This search determined the biaxial strain in the (001) plane at which the elastic constant C11 of B2AsN (P-4m2) equalled 390 GPa within 5 GPa, using PBEsol in Quantum ESPRESSO 7.5. Only the settings -2, -1, 0, +1 and +2 % were open to calculation.

At 0 %, the starting point, the result was 438 GPa. The result was too high, and by itself it could not show the direction to take. A run at -2 % followed and gave 490 GPa. A linear estimate from the last two runs gave about +1.8 %, and the calculation was therefore made at +2 %, the nearest setting, yielding 389 GPa. With this value inside the tolerance, the search was complete after three runs.

The table below gives every run described above, in the order of execution.

```
strain (%),C11 (GPa)
0,438
-2,490
2,389
```